Runs with PBEsol in GPAW 26.7.0 are used to find the pressure that brings the density of Ge2SiN4 (Cc) to 5.02 g/cm³, within 0.02 g/cm³. The choice is limited to 0, 4, 8 and 16 GPa, since runs are possible only there.

A first run at 16 GPa yields 5.38 g/cm³. The value so far is too high. Since pressure raises the density, the next setting is 4 GPa, which gives 5.11 g/cm³.

A linear estimate from the last two runs puts the target near 0.0 GPa. The closest available setting is 0 GPa, which gives 5.02 g/cm³. This meets the target of 5.02 g/cm³ within the tolerance after three runs.